Calculations with MACE-MPA-0, performed in MACE 0.3.16, are used to find the biaxial strain in the (0001) plane that brings the volume per atom of CoCu (P3m1) to 11.550 Å³ within 0.020 Å³. Only the settings -1.5, -0.75, 0, +0.75 and +1.5 % could be sampled in the runs.

The initial run is performed at -0.75 % and gives 11.289 Å³.

The last value was found to be too low. This points to the side of 0 %, because stretching a crystal usually gives it more volume, and a value of 11.413 Å³ was obtained with that setting.

The last two runs define a straight line that meets the target near +0.83 %. The closest setting that can be used is +0.75 %, which gives 11.537 Å³.

This is within the tolerance of the target, 11.550 Å³, and the search was ended after three runs.

In the following table, every run described above is reported in the order of execution.

```
strain (%),volume per atom (Å³)
-0.75,11.289
0,11.413
0.75,11.537
```